Among 10 crystals that contain magnesium, one with a band gap of 2.627 eV is wanted, to within 0.100 eV. The band gap is obtained for each candidate in turn with PBEsol, using GPAW.

The mean atomic mass of each candidate is already known and is listed below.

| candidate | mean atomic mass (u) |
|---|---|
| MgGeO2 (Cmc2_1) | 32.23 |
| MgTiO3 (Cm) | 24.03 |
| MgZrF6 (R-3) | 28.69 |
| MgAg6Cl8 (Fm-3m) | 63.67 |
| Sr2MgTeO6 (C2/m) | 42.31 |
| Mg2Zn3HgS6 (P3m1) | 53.14 |
| LiMgSn (half-Heusler) | 49.98 |
| MgCd5SeS5 (P3m1) | 68.80 |
| MgAu (CsCl type) | 110.64 |
| MgGeAs2 (Pna2_1) | 61.69 |

In earlier results for crystals that contain magnesium, a smaller band gap was mostly found where the mean atomic mass was higher. This relation, limited to crystals that contain magnesium, is used to select candidates.

1. For LiMgSn, the first candidate, the band gap comes out at 0.000 eV.
2. The value is too low. A crystal with a lower mean atomic mass is taken next, MgTiO3 (24.03 u), and gives 2.551 eV.

Being within the tolerance, this crystal satisfies the search, and no further candidates are examined.